### Screening crystals that contain ruthenium for a target mean nearest-neighbour distance

I am looking for a crystal among 11 crystals that contain ruthenium whose mean nearest-neighbour distance is 2.738 Å, give or take 0.020 Å. Each candidate is calculated separately with PBEsol in VASP 6.6.1.

For each candidate I already have the mean atomic mass:

```
candidate  structure  mean atomic mass (u)
Cr3Ru3P2          Pm                  65.1
ScTaRu2      Heusler                 107.0
Ni2PtRu         R-3m                 103.4
Al3PtRhRu       P4mm                  80.0
Ru2SiGe        P-3m1                  75.7
Ru2W3Si10       C2/m                  69.0
La2ScRuO6     P4/mmm                  52.0
Ba2RuH6        Fm-3m                  42.4
CoRu3Si8        Pmmm                  48.9
RuWO4        P-42_1m                  58.2
NiCu2Ru       P4/mmm                  71.7
```

For crystals that contain ruthenium, earlier results link a higher mean atomic mass to a larger mean nearest-neighbour distance in most cases. That guided which candidate I took.

Starting with CoRu3Si8, I obtain a mean nearest-neighbour distance of 2.374 Å. That is too low, so the next candidate should have a higher mean atomic mass. I chose Al3PtRhRu, whose mean atomic mass is 80.0 u. It gives 2.562 Å. The value lies below the target, which points to a higher mean atomic mass. The next candidate is Ni2PtRu, with 103.4 u, and it yields 2.545 Å. The result for Ni2PtRu moved away from the target, against the rule of thumb, so mean atomic mass is not the only factor. I continue the search. Since the result is below the target, I picked a crystal with a higher mean atomic mass: ScTaRu2, at 107.0 u. It gives 2.724 Å. The result meets the target value 2.738 Å, so this is the crystal I was looking for.